# Which pressure brings BaO (rock salt) to the target lattice parameter a?

The aim is to find the pressure at which BaO (rock salt) reaches a lattice parameter a of 5.5157 Å, to within 0.0040 Å. We use PBEsol calculations, run in GPAW. The workflow supports runs at 0, 1, 2 and 4 GPa and at no other settings.

The first run, at 1 GPa, gives 5.4954 Å. With the value too low at this point, the physics helps: pressure usually shortens the lattice parameters. Following that, the next setting is 0 GPa, which gave 5.5183 Å. With that, the result is within the tolerance and the search is done. An interpolation between the runs suggests that exactly 5.5157 Å corresponds to about 0.11 GPa.